**The longitudinal speed of sound of crystals of space group C2/m: locating a target value**

Which of the 9 crystals of space group C2/m has a longitudinal speed of sound of 3.3 km/s? A result within 0.2 km/s is accepted, and the longitudinal speed of sound is obtained for each candidate separately from LDA calculations in VASP 6.6.1. The table below lists the volume per atom of the candidates, taken from earlier calculations.

```
candidate  volume per atom (Å³)
Li2TaNbN4                 9.976
Sb4Te5Se                 30.018
MgSiO3                    9.718
Cs5KCl6                  30.427
MgP2O6                   10.757
ScInN2                   11.599
CsK2Cl3                  27.088
ScInCu2O4                12.797
Pb2SeS                   26.344
```

Earlier results for crystals of space group C2/m show that those with a larger volume per atom mostly have a lower longitudinal speed of sound. This is used to guide the choice of the next candidate.

MgP2O6 is calculated first. The result is 6.4 km/s. This is too high, so a crystal with a larger volume per atom is taken next: Pb2SeS, whose volume per atom is 26.344 Å³. It gives 3.6 km/s. A straight-line estimate gives a volume per atom of approximately 28.014 Å³ for the target. Of the candidates left, CsK2Cl3 lies nearest, at 27.088 Å³, and a value of 3.7 km/s is found. The result for CsK2Cl3 has moved away from the target, contrary to the rule of thumb, so the volume per atom is evidently not all that matters. The search is nevertheless continued. As the result is too high, Sb4Te5Se is taken next, its volume per atom of 30.018 Å³ being larger. The calculation gives 3.4 km/s. This crystal meets the target within the tolerance, and no further candidates are examined after four runs.